### Finding the pressure at which Al4SbAs3 (R3m) reaches a target mean nearest-neighbour distance

The question addressed here is which pressure brings the mean nearest-neighbour distance of Al4SbAs3 (R3m) to 2.462 Å, to within 0.004 Å, and it is answered by a series of PBE calculations with VASP 6.6.1. Runs are available at 0, 2, 4 and 8 GPa and at no other setting.

A first calculation at 0 GPa gives a value of 2.505 Å.

As the current result is too high and pressure usually brings the atoms closer together, the search continues on the side this indicates, with 2 GPa. That run gives 2.481 Å.

Drawing a straight line through the two most recent results, we estimate that the target is reached near 3.6 GPa. We therefore run at 4 GPa, the closest available setting, and obtain 2.460 Å.

At 4 GPa the result of 2.460 Å satisfies the target of 2.462 Å, and no further runs are needed. In total, three runs were made.